Which strain along [001] under uniaxial stress gives Sc2InN3 (C2/m) a transverse strain of 0.19 %, within 0.03 %? To find out, we calculate the transverse strain with PBEsol in VASP at several settings. Only the settings -1.5, -0.75, +0.75 and +1.5 % are open to calculation, and no values in between can be tried.

Our first calculation is made at +1.5 %. It gives -0.33 %. So far the value is too low. Physics gives a clear hint here: a crystal that is stretched in one direction usually shrinks across it. Following that hint, we move to +0.75 % and obtain -0.17 %. A linear estimate from the last two runs puts the target near -0.94 %. The nearest setting we can use is -0.75 %, and it gives 0.17 %. That is close enough to the target of 0.19 %, so we stop.